Problem: 12 crystals of space group C2 are candidates for a minimum direct gap of 3.319 eV, within 0.100 eV. We calculate them one by one with mBJ in VASP. Structures: relaxed with PBEsol before the calculations reported here. The table below lists the mean atomic mass of each candidate, known in advance.

| candidate | mean atomic mass (u) |
|---|---|
| GeSnO4 | 42.6 |
| Al3InCd2Se8 | 75.2 |
| SnCO4 | 32.5 |
| Al3Ga4As7 | 63.2 |
| Ga2Cu2SeS3 | 55.2 |
| Pb2CO6 | 58.0 |
| Si2Ge3SnN8 | 36.1 |
| Zn2Al3InSe8 | 68.4 |
| Cd6TeSe3S2 | 91.9 |
| ZrSiGe2O8 | 32.7 |
| Ti2GeO6 | 29.4 |
| Si2Ge3PbN8 | 42.4 |

For crystals of space group C2, earlier results show that those with a higher mean atomic mass mostly have a smaller minimum direct gap, so the choice follows mean atomic mass.

1. First, Zn2Al3InSe8. Its minimum direct gap comes out as 2.688 eV.
2. This is too low, so a crystal with a lower mean atomic mass comes next: Pb2CO6, with a mean atomic mass of 58.0 u. It gives 1.290 eV.
3. The result for Pb2CO6 moved away from the target, against the rule of thumb, so mean atomic mass is not all that counts. The search goes on. To bring the value up, we choose a lower mean atomic mass. SnCO4 has 32.5 u and gives 3.338 eV.

This is the one looked for. It agrees with 3.319 eV within the tolerance.